The task is to pick from 13 crystals of two elements the one whose effective hole mass is 1.55 mₑ, to within 0.06 mₑ. Each candidate in turn is calculated with r2SCAN+rVV10, using VASP. Before these calculations, each structure was relaxed with r2SCAN+D3(BJ).

We already know the band gaps from earlier calculations. They are:

```
candidate,structure,band gap (eV)
SnO,Pmn2_1,1.64
MgO,rock salt,5.84
BiCl,C2/m,0.70
SI,Aea2,1.42
SiBr4,P2_1/c,4.62
As2Se3,Pnma,0.87
SiSe2,Ibam,2.02
WSe3,P4/ncc,0.58
BiBr,C2/m,0.83
HgO,P3_221,1.39
GeS2,Ibam,2.21
WS2,P6_3/mmc,1.10
SiS2,Ibam,3.10
```

In crystals of two elements, a larger band gap tends to come with a larger effective hole mass. Earlier results show this, and it steers the next pick.

We start with BiCl, which gives 0.32 mₑ. The result falls short of the target, so a larger band gap is needed. SiBr4 has 4.62 eV and gives 2.50 mₑ. A straight line through the last two results puts the target at a band gap of about 2.91 eV. The closest remaining candidate is SiS2, at 3.10 eV. It gives 1.54 mₑ. So this crystal is the one. The search took three runs.